This entry records the search for the biaxial strain in the (0001) plane at which the band gap of GaS (P6_3/mmc) reaches 1.91 eV, within 0.02 eV. Each run is an r2SCAN+D3(BJ) calculation performed in VASP. The calculations start from structures that had already been relaxed at the PBE+D3(BJ) level. Calculations are available only at the following settings: -1, 0, +1 and +2 %.

The initial setting is 0 %, and the corresponding result is 1.84 eV. As the result falls short of the target and the direction of change is not yet known, a further run follows at -1 %, giving 1.92 eV. This is close enough to the target of 1.91 eV to satisfy the tolerance. The search therefore ends, having required two runs.